The question is at which biaxial strain in the plane normal to [111] the pressure of Si (diamond) reaches 2.0 GPa, within 0.1 GPa. I answered it with r2SCAN calculations in the unnamed code. The set of possible settings is fixed: -2.08, -1.67, -1.25, -0.83 and -0.42 %.

At -1.67 %, the first calculation gives 2.7 GPa. So far the value is too high. The next setting follows from the fact that stretching a crystal lowers the pressure in it, which points to -0.83 %. Its result is 1.3 GPa. Drawing a straight line through the last two results gives roughly -1.25 %. The next run is at -1.25 %, the nearest available setting, and gives 2.0 GPa. That result is within the tolerance of the target, which ends the search.